Adjustment of biaxial strain in the (10-10) plane to reach a set strain normal to the plane for ZnCuSeS (P3m1)

The question was at which biaxial strain in the (10-10) plane the strain normal to the plane of ZnCuSeS (P3m1) would be 1.214 %, with a tolerance of 0.200 %. It was answered by runs with PBE in GPAW 26.7.0. At no setting other than -2, -1, +1 and +2 % was a run possible.

The first run, at −2 %, gave 2.240 %.

It was known that a crystal that is stretched in a plane usually gets thinner across it. As the value was too high, −1 % was chosen next, and it gave 1.105 %.

The result at −1 %, 1.105 %, met the target of 1.214 %, which ended the search after two runs.